**The product of resistivity and mean free path of crystals of space group I4mm: finding a suitable crystal**

Our task is to find, among 8 crystals of space group I4mm, a crystal whose product of resistivity and mean free path equals 25.005 ×10⁻¹⁶ Ω m² within 0.600 ×10⁻¹⁶ Ω m². Calculations with PBEsol in VASP 6.6.1 are carried out for one candidate at a time. The volume per atom of each candidate is known from earlier calculations and is listed in the following table.

| candidate | volume per atom (Å³) |
|---|---|
| HfTaNbSi3 | 17.20 |
| Ti2VCN2 | 9.19 |
| CoNiRu | 11.36 |
| Cu2AuPdSn2 | 16.99 |
| SrMg2InGe | 25.00 |
| SrMg2InSn | 27.27 |
| Hf2NbCN2 | 11.33 |
| LaRhGe3 | 19.39 |

Earlier results for crystals of space group I4mm show that those with a larger volume per atom mostly have a larger product of resistivity and mean free path as well. This guides the choice of the next candidate.

Starting with HfTaNbSi3, we obtain 10.508 ×10⁻¹⁶ Ω m². Too low a value calls for a larger volume per atom. The next candidate is SrMg2InSn, at 27.27 Å³, and it yields 24.812 ×10⁻¹⁶ Ω m². The result matches the target of 25.005 ×10⁻¹⁶ Ω m² within the tolerance, so this is the crystal we were looking for.